**Finding the biaxial strain in the (001) plane that gives TiSiC2 (Cm) a target minimum direct gap**

For TiSiC2 (Cm), we search for the biaxial strain in the (001) plane that gives a minimum direct gap of 1.036 eV within 0.004 eV, using PBE in the unnamed plane-wave code. For this question, the data set offers runs at -2.4, -1.2, 0, +1.2 and +2.4 % and nowhere else.

Starting at 0 %, the calculation gives 1.014 eV. Too low, but one run leaves the direction unknown. We therefore run at -2.4 %, which yields 1.071 eV. A straight line through the last two runs reaches the target at about -0.9 %. The nearest available setting is -1.2 %, which gives 1.034 eV. This lies within the tolerance, so the search stops.

The table below gives each run in the sequence in which it took place.

| strain (%) | minimum direct gap (eV) |
|---|---|
| 0 | 1.014 |
| -2.4 | 1.071 |
| -1.2 | 1.034 |